### Tuning the mean nearest-neighbour distance of MgGe2SnO4 (I4mm) by pressure

At what pressure does MgGe2SnO4 (I4mm) have a mean nearest-neighbour distance of 2.0554 Å, within 0.0006 Å? rev-vdW-DF2 runs in VASP 6.6.1 are used to find out. The available settings are 0, 0.5, 1, 1.5 and 2 GPa, and nothing in between can be run.

At 2 GPa, the first result is 2.0467 Å. So far the result is too low, and pressure usually brings the atoms closer together. That points to 1.5 GPa, which gives 2.0494 Å.

The last two results, joined by a straight line, point to about 0.39 GPa. At 0.5 GPa, the closest setting, the value is 2.0553 Å. Close enough to 2.0554 Å. The search stops after three runs.

Listed here in chronological order are all the runs just described.

```
pressure (GPa)  mean nearest-neighbour distance (Å)
2                                            2.0467
1.5                                          2.0494
0.5                                          2.0553
```